This section looks for a crystal among 9 crystals of three elements whose volume per atom is 11.2 Å³, within 0.6 Å³. Candidates are calculated one after another with SevenNet-l3i5 in SevenNet 0.13.0.

For each candidate, the table gives the mean atomic mass, which is known beforehand.

| candidate | structure | mean atomic mass (u) |
|---|---|---|
| Sr2Cd5Ag5 | P-6m2 | 106 |
| GaInS2 | I222 | 62 |
| Ga8Sb7As | F-43m | 93 |
| MnCoSb | half-Heusler | 79 |
| Ta2Nb4O15 | Cm | 46 |
| ZnCdTe2 | P3m1 | 108 |
| SnSiO4 | P321 | 35 |
| GaAlN2 | Pmn2_1 | 31 |
| CeHf3Si4 | Pm | 98 |

Among crystals of three elements, a higher mean atomic mass has mostly gone with a larger volume per atom in earlier results, and the search uses this as a guide.

1. For MnCoSb, the first candidate, the result is 16.5 Å³.
2. Since the value is above the target, a candidate with a lower mean atomic mass is chosen: GaInS2, at 62 u. Its result is 23.9 Å³.
3. This does not fit the rule of thumb: the result for GaInS2 is further from the target, showing that mean atomic mass alone does not settle it. The search continues. With the result too high, GaAlN2 follows, having a lower mean atomic mass of 31 u. It gives 11.2 Å³.

This is the crystal that was looked for, so the search ends here.